A target minimum direct gap among crystals that contain aluminium

I wanted to find which of 10 crystals that contain aluminium has a minimum direct gap of 0.909 eV, within 0.080 eV, calculating the minimum direct gap for one candidate at a time with LDA in GPAW. Before these calculations, I relaxed all structures with r2SCAN.

I list the candidates with their mean atomic mass, which was available before the search.

| candidate | mean atomic mass (u) |
|---|---|
| AlSbAs2 (Pmn2_1) | 74.6 |
| Al3Ga2InP6 (Pm) | 43.4 |
| AlGaInP3 (P6_3mc) | 50.7 |
| BaZrAl2O6 (I-42m) | 37.9 |
| LaAl2BiO6 (I-42m) | 49.8 |
| Al3AsP2 (Imm2) | 36.3 |
| Al2PbB2O7 (R32) | 32.9 |
| Y2Sc2AlN5 (C2/m) | 36.5 |
| AlIn3N4 (Cm) | 53.4 |
| SrAlSnH (P3m1) | 58.6 |

I guide the choice by a trend seen in earlier results for crystals that contain aluminium: those with a higher mean atomic mass mostly have a smaller minimum direct gap. Starting candidate: LaAl2BiO6, result 2.520 eV. To bring the value down, I picked SrAlSnH, with a higher mean atomic mass (58.6 u), and got 1.233 eV. The result is above the target. Next came AlSbAs2, with a higher mean atomic mass of 74.6 u, which gave 0.929 eV. That matches the target of 0.909 eV within the tolerance, so this is the crystal I was after.